Using VASP 6.6.1 with PBE+D3(BJ), we change the pressure for Na2La2SbCl5 (I4/mmm) until its volume per atom lies within 0.30 Å³ of 30.63 Å³. The available settings are 0, 2, 4, 6 and 8 GPa, and no others.

We start at 8 GPa and obtain 26.62 Å³. The value so far is too low. Since pressure lowers the volume per atom, the next setting is 4 GPa, which gives 28.85 Å³. The linear estimate from the last two runs is about 0.8 GPa, so the next run is at 0 GPa, the closest available setting: 33.25 Å³. From a straight line through the last two points, the target lies at about 2.4 GPa. At 2 GPa, the nearest available setting, the run gives 30.47 Å³. That meets the target 30.63 Å³ within the tolerance. Search complete after four runs.

The following table gives every run described above, listed in the order of execution.

```
pressure (GPa),volume per atom (Å³)
8,26.62
4,28.85
0,33.25
2,30.47
```